The target is a formation energy of −0.44 eV/atom for Al4SbAs3 (Amm2), within 0.01 eV/atom, and the setting to be found is the share of As replaced by P. All runs use PBE in SIESTA 5.4.2. The available settings are limited to 0, 33.3, 66.7 and 100 %, and no runs are possible between or beyond them.

The first run, at 33.3 %, gives −0.42 eV/atom. The value is above the target. With only one run it is not yet clear which direction lowers it, so the next run is at 100 %, which gives −0.46 eV/atom. The straight line through the last two points crosses the target at about 67 %. Running at 66.7 %, the closest available setting, gives −0.44 eV/atom. This meets the tolerance, and no further runs are needed.